The target is an ionisation energy of 5.77 eV, with a tolerance of 0.02 eV, and the candidates are 12 films that contain arsenic. Their ionisation energy is calculated individually with PW91 in GPAW. The crystal structures had previously been relaxed with PBE. Values of the band gap are available for every candidate from prior calculations. They are given in the table.

| candidate | crystal structure | film | band gap (eV) |
|---|---|---|---|
| GaInAsP(010) | Cm | 10.3 Å | 1.02 |
| AlIn2AsP2(11-20) | P3m1 | 10.4 Å | 1.15 |
| CdSiAs2(11-20) | – | 8 Å, As at the surface | 0.34 |
| GaIn2As2P(100) | Imm2 | 6.3 Å | 0.54 |
| In2AsP(11-20) | R3m | 4.3 Å | 1.66 |
| Al2Ga4Sb4AsP(010) | – | 9 Å, P at the surface | 0.66 |
| Al3Ga2As2P3(100) | Imm2 | 4.0 Å | 2.06 |
| CaGa2As2(11-20) | R-3m | 8.1 Å | 0.25 |
| Al5Ga5In5As9P6(010) | – | 10 Å, P at the surface | 0.83 |
| Ga2AsP(110) | Pmc2_1 | 10.3 Å | 1.26 |
| Al4Ga6Sb5As5(11-20) | – | 9 Å, As at the surface | 0.77 |
| AlGa2Sb2As(010) | – | 9 Å, As at the surface | 0.77 |

For films that contain arsenic, previous calculations indicate that the ionisation energy is mostly higher where the band gap is larger. The candidates are selected on this basis.

The first calculation, for Ga2AsP(110), yields an ionisation energy of 5.14 eV.

Too low a result calls for a larger band gap. The candidate Al3Ga2As2P3(100), at 2.06 eV, gives 5.76 eV.

This crystal is therefore the one sought, and the search ends.